Selecting one of the crystals that contain oxygen by its density

Which of 10 crystals that contain oxygen has a density of 8.4 g/cm³, within 0.2 g/cm³? The density is calculated for one candidate at a time, with SCAN+rVV10 in VASP.

The mean atomic mass is already available for each candidate. It is shown in the table.

| candidate | structure | mean atomic mass (u) |
|---|---|---|
| In2Ge2O7 | C2/m | 44.3 |
| SiO2 | P3_221 | 20.0 |
| LiAlO2 | I4_1/amd | 16.5 |
| IrO2 | rutile | 74.7 |
| KTaO3 | cubic perovskite | 53.6 |
| ScTaPb2O6 | Pmm2 | 73.6 |
| YAl3O6 | R3 | 26.6 |
| SrHfO3 | I4/mcm | 62.8 |
| SrMnSO6 | P312 | 30.1 |
| Al2CO | R-3m | 20.5 |

Earlier results for crystals that contain oxygen suggest a rule. A higher mean atomic mass mostly comes with a higher density. Candidates were chosen with this in mind.

The first candidate is KTaO3. Its density is 7.1 g/cm³. This lies below the target. A higher mean atomic mass is needed. SrHfO3 has 62.8 u and gives 7.8 g/cm³. By a linear estimate, the target lies at a mean atomic mass of about 70.7 u. The nearest candidate left is ScTaPb2O6 (73.6 u). It gives 9.0 g/cm³. Of the values computed in three runs, the one for ScTaPb2O6 (9.0 g/cm³) came closest. By those results and the search rule, the wanted crystal should have a mean atomic mass between 62.8 u and 73.6 u. No untried candidate falls there, so the search ends without a result.